# Finding a crystal with a set minimum direct gap among crystals that contain nitrogen

We searched 10 crystals that contain nitrogen for a minimum direct gap of 0.810 eV within 0.100 eV, running PBEsol in ABINIT on one candidate at a time. The mean nearest-neighbour distance of each candidate was known from earlier calculations:

```
candidate         mean nearest-neighbour distance (Å)
ScInN2 (P4/mmm)                                  2.28
ScAlIn2N4 (Cmmm)                                 2.18
CsLiSnN2 (P-4m2)                                 2.30
InB3N4 (P-43m)                                   1.71
Al7GaN8 (Pmm2)                                   1.90
YIn5N6 (P-3m1)                                   2.34
GaBPN (Pmn2_1)                                   1.77
GaAlN2 (Pmc2_1)                                  1.91
Sc2GaInN4 (P3m1)                                 2.04
BN (wurtzite)                                    1.56
```

In earlier results for crystals that contain nitrogen, the minimum direct gap was mostly smaller when the mean nearest-neighbour distance was larger. The candidates were chosen with this in mind.

1. The minimum direct gap of Al7GaN8, the first candidate, was 3.120 eV.
2. This was too high, so the next candidate had a larger mean nearest-neighbour distance: ScInN2, at 2.28 Å. It gave 0.880 eV.

With this result the crystal was identified, and the search was complete.